Matching a wanted change in volume per atom among selenium-doped crystals

Which of 8 selenium-doped crystals has a change in volume per atom of -1.5 %, within 0.2 %? We calculate the change in volume per atom of one candidate at a time with r2SCAN+rVV10 in the unnamed code.

Each candidate's distance to the site's neighbours comes from earlier calculations and appears in the table below.

```
candidate  crystal structure                                                               defect  mean distance to neighbours (Å)
Bi2TeO2               I4/mmm                                           Se-doped, cell of 25 atoms                            3.691
LiCl                    Immm  Se-doped, +1.5% biaxial strain in the (110) plane, cell of 54 atoms                            2.645
GaN              zinc blende                                           Se-doped, cell of 32 atoms                            2.204
WN                   WC type                                           Se-doped, cell of 36 atoms                            2.416
YScPt2Bi2              P-4m2                                           Se-doped, cell of 24 atoms                            2.782
PbO2                    Pa-3                                           Se-doped, cell of 24 atoms                            2.598
ZnAl2O4               spinel                                           Se-doped, cell of 28 atoms                            2.146
Ga2TeS2               I4_1md                                           Se-doped, cell of 30 atoms                            2.369
```

Among selenium-doped crystals, a larger distance to the site's neighbours mostly goes with a smaller change in volume per atom, according to earlier results. The search uses this to pick its next candidate. We begin with Se-doped ZnAl2O4, which gives 3.9 %. Too high. We turn to Se-doped YScPt2Bi2, whose distance to the site's neighbours is larger at 2.782 Å, and obtain -1.0 %. That is too high, so we pick a crystal with a larger distance to the site's neighbours: Se-doped Bi2TeO2, with 3.691 Å. It gives -1.6 %. This is the crystal the search is after, found after three runs.